Our target is a mean nearest-neighbour distance of 2.3896 Å for MoS2 (R3m), with a tolerance of 0.0010 Å. The quantity to vary is the pressure. Calculations are done with PET-MAD-S 1.6+D3(BJ) in UPET. The calculations are limited to the settings 0, 2, 4 and 6 GPa.

We begin at 0 GPa. The result is 2.4039 Å. The value so far is too high. We know that pressure usually brings the atoms closer together. This tells us which side to search. The next setting is 2 GPa, and it gives 2.3962 Å. A linear estimate from the last two runs gives about 3.7 GPa. The nearest setting we can use is 4 GPa. There the value is 2.3891 Å. The tolerance is met. The search took three runs.